Of 10 lead-doped crystals, one is sought whose change in volume per atom is 1.50 %, within 0.10 %. Runs use PET-OMAD-S in UPET 0.3.1, one candidate after another.

The table lists the distance to the site's neighbours for each candidate, taken from earlier calculations.

| candidate | crystal structure | defect | mean distance to neighbours (Å) |
|---|---|---|---|
| PdSb | NiAs type | Pb-doped, cell of 32 atoms | 2.834 |
| AlGaIn2SbAs3 | Pmm2 | Pb-doped, cell of 32 atoms | 2.771 |
| Al2Ga3SbAs4 | R3m | Pb-doped, cell of 30 atoms | 2.730 |
| Al4C3 | R-3m | Pb-doped, cell of 28 atoms | 2.139 |
| AuSb2 | Pa-3 | Pb-doped, cell of 24 atoms | 2.878 |
| Ca3Rh4Sn13 | Pm-3n | Pb-doped, cell of 40 atoms | 3.339 |
| In6SbAsP4 | C222 | Pb-doped, cell of 24 atoms | 2.745 |
| Al8CuPt3 | Cmmm | Pb-doped, cell of 24 atoms | 2.673 |
| ScTaC2 | R-3m | Pb-doped, cell of 28 atoms | 2.372 |
| Al3BAs2P2 | P3m1 | Pb-doped, cell of 32 atoms | 2.576 |

For lead-doped crystals, earlier results link a larger distance to the site's neighbours with a smaller change in volume per atom in most cases. That trend steers the choice of candidate. First candidate: Pb-doped AuSb2. It gives 0.43 %. Too low. The next candidate should have a smaller distance to the site's neighbours, so Pb-doped Al8CuPt3 (2.673 Å) is tried. It gives 3.03 %. Joining the last two points with a straight line gives a distance to the site's neighbours near 2.794 Å. Pb-doped AlGaIn2SbAs3, with 2.771 Å, is nearest among the rest and gives 0.87 %. On a linear estimate the target needs a distance to the site's neighbours of about 2.742 Å. Among the remaining candidates, Pb-doped In6SbAsP4 is closest at 2.745 Å. Its result is 1.32 %. Below the target, so the search moves to a smaller distance to the site's neighbours. Pb-doped Al2Ga3SbAs4, with 2.730 Å, gives 2.45 %. The search ended without a match. The results so far and the rule guiding the search put the distance to the site's neighbours of the wanted crystal between 2.730 Å and 2.745 Å. No untried candidate falls in that range. The closest result was that of Pb-doped In6SbAsP4, at 1.32 %.